### The biaxial strain in the (0001) plane at which Ga4CdSb4Se (R3m) reaches a target strain normal to the plane

Using PET-MAD-S 1.6 in UPET 0.3.1, we look for the biaxial strain in the (0001) plane at which the strain normal to the plane of Ga4CdSb4Se (R3m) comes to -0.82 %, with a tolerance of 0.09 %. The calculations are possible at -1.6, -0.8, +0.8 and +1.6 % and at no other setting.

We start at -0.8 % and obtain 0.43 %.

The current value is too high, and a crystal that is stretched in a plane usually gets thinner across it. The next setting is therefore +1.6 %. It returns -0.83 %. The result falls within the tolerance, so no further run is needed.